Calculations with PBEsol, performed in the unnamed code, are used to find the share of N replaced by P that brings the lattice parameter a of WN2 (P-6m2) to 2.998 Å within 0.020 Å. Runs can be carried out at 0, 25, 50, 75 and 100 % and at no other settings.

The initial run is performed at 75 % and gives 3.221 Å. A second run is required because the first value lies above the target and a single point does not indicate the direction. At 25 %, 3.008 Å is obtained. This result meets the target within the tolerance. The search was accordingly concluded, two runs having been made in all.